The aim here is to find the shear strain between [100] and [001] at which RuO2 (rutile) has an extinction coefficient at 589 nm of 1.373, give or take 0.005. Each run uses TPSS in VASP 6.6.1. For the record, r2SCAN was used to relax the crystal structures before these values were calculated. The available settings are limited to 0, +2.25, +4.5 and +6.75 %.

First up is 0 %, giving 1.412. Run one used an extreme setting, and its value was too high. That leaves settings on one side only, and +2.25 % comes next, giving 1.402.

A straight line through the last two runs reaches the target at about +8.8 %. The nearest available setting is +6.75 %, which gives 1.313. Drawing a straight line through the last two results puts the target near +3.7 %. We run the nearest available setting, +4.5 %, and get 1.372. So the answer is +4.5 %, with a result of 1.372. It took four runs to get there.